Target: a linear thermal expansion coefficient at 300 K of 5.38 ×10⁻⁶/K, within 0.60 ×10⁻⁶/K. Candidates: 11 crystals of two elements. Method: PBEsol in VASP, one candidate at a time.

For each candidate, the shear modulus is known from earlier calculations. The table shows these values.

| candidate | shear modulus (GPa) |
|---|---|
| BaS3 (P-42_1m) | 26 |
| TiAs (NiAs type) | 69 |
| Na2Te (antifluorite) | 12 |
| NbP2 (C2/m) | 110 |
| AlF3 (R-3c) | 63 |
| FeTe2 (Pa-3) | 90 |
| CdPt (P4/mmm) | 57 |
| BeAu (CsCl type) | 54 |
| Ca2Sb (I4/mmm) | 28 |
| Al3Cu (R-3m) | 39 |
| OsS2 (Pnnm) | 128 |

The choice follows a trend seen in earlier results for crystals of two elements. When the shear modulus is higher, the linear thermal expansion coefficient at 300 K is mostly smaller.

We start with FeTe2. It gives 9.27 ×10⁻⁶/K. Too high. We pick a candidate with a higher shear modulus, NbP2 (110 GPa). The result is 5.19 ×10⁻⁶/K. The search is complete. This is the crystal it was looking for.